This search looks for the strain along [1-100] under uniaxial stress that gives Pb2SeS (R-3m) a mean nearest-neighbour distance of 3.0226 Å, within 0.0003 Å. All runs use PBEsol in CP2K 2026.2. The available settings are -0.8, 0, +0.8 and +1.6 %. No others can be run.

The search starts at 0 %, which gives 3.0217 Å. The value so far is too low. It is known that stretching a crystal usually moves its atoms apart. So the next setting is +0.8 %. It gives 3.0224 Å. This lies within the tolerance. The search ends.